In this section I look for the biaxial strain in the (100) plane that brings the strain normal to the plane of ZrPtS4 (P2/m) to -1.43 %, within 0.10 %, with calculations done in the unnamed plane-wave code at the PBE+D3(BJ) level. Only the settings -1.6, -0.8, +0.8 and +1.6 % were available for the runs.

The search begins at -1.6 %, where the result is 1.31 %. Physics gives a clear hint here: a crystal that is stretched in a plane usually gets thinner across it. With the value too high, the next setting to try was +0.8 %, and it produced -0.68 %.

The last two runs give a straight line that meets the target at roughly +1.70 %, and the run at the closest available setting, +1.6 %, gives -1.36 %. As this falls within the allowed deviation from -1.43 %, the search stopped here, having taken three runs in total.